The aim is the strain along [0001] under uniaxial stress that brings the band gap of Gd2SeO2 (P-3m1) to 1.427 eV, within 0.010 eV. Calculations with PBE in VASP answer this. Calculations are available only at -3.6, -2.4, -1.2 and 0 %.

Starting at 0 %, the result is 1.340 eV. The first run used an extreme setting and gave a value below the target, so only settings on one side remain. The next is -2.4 %, which gives 1.513 eV. From a straight line through the last two results, the target lies at about -1.2 %. We run at -1.2 %, the nearest setting available, and obtain 1.427 eV. This is within tolerance: -1.2 % gives 1.427 eV, found in three runs.